### Finding the biaxial strain in its plane that gives NiPd5Br2 (single layer) a target mean nearest-neighbour distance

The mean nearest-neighbour distance of NiPd5Br2 (single layer) should come to 2.6557 Å, within 0.0005 Å. Runs with MACE-MPA-0 in MACE search for the biaxial strain in its plane that gives it. Runs are possible only at -1.5, -0.75, 0, +0.75 and +1.5 %.

At 0 %, the first run gives 2.6502 Å. That is too low, and one run does not show which way to go, so a second run follows at +0.75 %: 2.6480 Å. Drawing a straight line through the last two results puts the target near -1.88 %. The closest available setting is -1.5 %, which gives 2.6558 Å. That is close enough to the target of 2.6557 Å, and the search stops after three runs.